Runs with PBE in ABINIT were used to locate the strain along [001] under uniaxial stress at which the band gap of Si3SnC4 (Amm2) equals 0.63 eV to within 0.01 eV. Calculations can only be done at 0, +1.5, +3 and +4.5 %.

The first run is at 0 % and gives 0.87 eV. The opening run was at the limit of the settings and gave too high a value. All other settings are therefore on the same side, and +1.5 % came next. It returned 0.79 eV.

The straight line through the two most recent points crosses the target at about +4.5 %. Running at +4.5 %, the nearest option, gives 0.63 eV. That meets the target within the tolerance, and the search ends there.